The question is at which pressure the mean nearest-neighbour distance of GaIn2BN4 (Cm) reaches 1.8045 Å, within 0.0009 Å. Calculations with PBE in VASP are used to answer it. The accessible settings are limited to 0, 2, 4 and 6 GPa, and the answer is therefore confined to these values.

The first run, at 0 GPa, gave 1.8105 Å.

The present result is too high, and because pressure usually brings the atoms closer together, the appropriate side of the range is clear. The next run, at 2 GPa, returned 1.8043 Å.

The result agrees with the target of 1.8045 Å within the tolerance, so no further runs are needed. The search took two runs.

For a result of exactly 1.8045 Å, interpolation between the runs indicates about 1.94 GPa.